At which biaxial strain in its plane does PtS2 (single layer) have a band gap of 1.61 eV? A deviation of up to 0.02 eV is accepted. The search uses PBE calculations run in VASP. Runs are possible only at the following settings: 0, +1.2, +2.4 and +4.8 %.

The first setting is +4.8 %. It yields 1.40 eV.

The first run used a setting at one end of the range. Its result was too low. Only settings on one side now remain. The next run uses +2.4 %. It gives 1.61 eV.

This matches the target of 1.61 eV closely enough. The search ends.